### Locating a desired value of transverse speed of sound among crystals that contain nitrogen

Which of 11 crystals that contain nitrogen comes to a transverse speed of sound of 3.59 km/s, within 0.07 km/s, was determined through successive PET-OMAD-S calculations in UPET, one candidate per run. The candidates and their volume per atom, as known from earlier calculations, are set out below.

```
candidate	volume per atom (Å³)
W5MoN6 (Imm2)	10.068
Mg3ZnW4N8 (C2/m)	9.681
In3BN4 (P-43m)	12.411
Ga7As3N4 (R3m)	15.722
Ti2VCN2 (Imm2)	9.166
Ca2BrN (R-3m)	19.772
TaNb2V2N5 (R3m)	9.731
Sc2AlIn2N5 (R3m)	11.140
ZrHfTi2Nb2N6 (P3m1)	10.470
Ga2In2AsN3 (R3m)	15.990
Ta3NbN4 (C2)	10.662
```

In earlier results for crystals that contain nitrogen, the transverse speed of sound mostly falls as the volume per atom rises, and this relation guided which candidate came next.

For Mg3ZnW4N8, the first crystal calculated, the transverse speed of sound is 4.02 km/s.

This is too high, so a crystal with a larger volume per atom is taken next: Sc2AlIn2N5, with a volume per atom of 11.140 Å³. It gives 4.41 km/s.

The result for Sc2AlIn2N5 moved away from the target, contrary to the rule of thumb, which shows that the volume per atom is not the only factor. Since the value exceeds the target, the next candidate is Ga7As3N4, whose volume per atom is larger at 15.722 Å³. Its result is 2.70 km/s.

Drawing a straight line through the last two points suggests a volume per atom of roughly 13.337 Å³, and In3BN4, at 12.411 Å³, is the closest candidate left. Its value is 3.53 km/s.

The target is reached by In3BN4, whose value is 3.53 km/s.